The task is to find, among 13 crystals that contain silver, a crystal with a formation energy of -1.56 eV/atom, to within 0.04 eV/atom, calculating one candidate at a time with PBE+U in VASP.

Each candidate's mean atomic mass is already available, as listed here:

```
candidate	structure	mean atomic mass (u)
CrCoAg2O4	C2/m	48.8
ZnFeAgF6	P321	38.1
MnAg2Si2O6	Fdd2	38.4
CrFe3Ag3O8	C2/m	44.7
NiAg2SiO4	Pc	45.8
CrAg2GeO5	P4/nmm	46.7
Cr3NiAg2O8	R-3m	39.9
VAg3O4	C2/c	54.8
CsFe2Ag2F7	I4/mmm	49.4
V3Fe4AgO12	C2/m	33.8
NiAg2Ge2O6	Fdd2	46.9
Cr4Co3AgO12	Im-3	34.2
Fe5AgO8	Pmna	36.8
```

Among earlier results for crystals that contain silver, those with a higher mean atomic mass mostly have a higher formation energy, so that is what guides the choice here. Beginning with NiAg2Ge2O6, we get a formation energy of -1.41 eV/atom. The value lies above the target. A crystal with a lower mean atomic mass should help, so CrFe3Ag3O8 (44.7 u) is next, giving -1.35 eV/atom. Contrary to the rule of thumb, CrFe3Ag3O8 ends up further from the target. Clearly more than the mean atomic mass matters, but the search continues. We're above the target, so we pick Cr3NiAg2O8, whose mean atomic mass of 39.9 u is lower. That gives -1.55 eV/atom. That settles it: this crystal is the one we were looking for.